## A search among crystals that contain phosphorus for a given formation energy

The goal is a formation energy of −0.2147 eV/atom, within 0.0300 eV/atom. We test 9 crystals that contain phosphorus one by one, using LDA in ABINIT 10.8.3. For each candidate, the mean nearest-neighbour distance is known from earlier calculations. The values are as follows.

| candidate | structure | mean nearest-neighbour distance (Å) |
|---|---|---|
| NbP | rock salt | 2.4966 |
| Zr2PC | R-3m | 2.4085 |
| Al2PN | R3m | 2.0071 |
| In3As2P | I-4m2 | 2.5703 |
| In4BiP3 | P-43m | 2.5866 |
| Al2InAsP2 | I-4m2 | 2.4007 |
| AlInP2 | R3m | 2.3874 |
| Al2GaAsP2 | I-4m2 | 2.3632 |
| LiBeP | P4/nmm | 2.3021 |

For crystals that contain phosphorus, mean nearest-neighbour distance and formation energy mostly rise together in earlier results. A larger mean nearest-neighbour distance therefore suggests a higher formation energy.

The search begins with LiBeP, which gives −0.6239 eV/atom. Since the value is too low, we try NbP. Its mean nearest-neighbour distance of 2.4966 Å is larger. The result is −0.7095 eV/atom. The value for NbP moved away from the target. Thus mean nearest-neighbour distance is not the only factor. We go on. Since the value is too low, we try In4BiP3. Its mean nearest-neighbour distance of 2.5866 Å is larger. The result is −0.0832 eV/atom. Linear estimate: a mean nearest-neighbour distance of about 2.5677 Å. Nearest remaining candidate: In3As2P, at 2.5703 Å. Result: −0.2018 eV/atom. It meets the target within the tolerance. The search ends after four runs.